## Adjustment of biaxial strain in the (0001) plane toward a set strain normal to the plane for InCuI4 (P-3m1)

This search sought the biaxial strain in the (0001) plane giving InCuI4 (P-3m1) a strain normal to the plane of 2.42 %, within 0.20 %. All runs used PBE+D3(BJ) with VASP 6.6.1. Runs were possible only at -2.4, -1.2, +1.2 and +2.4 %.

The first run, at +2.4 %, gave -2.50 %. It is known that a crystal that is stretched in a plane usually gets thinner across it. Because the current value was too low, -1.2 % was chosen next. It gave 1.26 %. A straight line through the two latest runs gave about -2.3 % for the target, so the next run was at -2.4 %, the closest available. It gave 2.32 %. The tolerance was met at this point, and the search for 2.42 % was complete.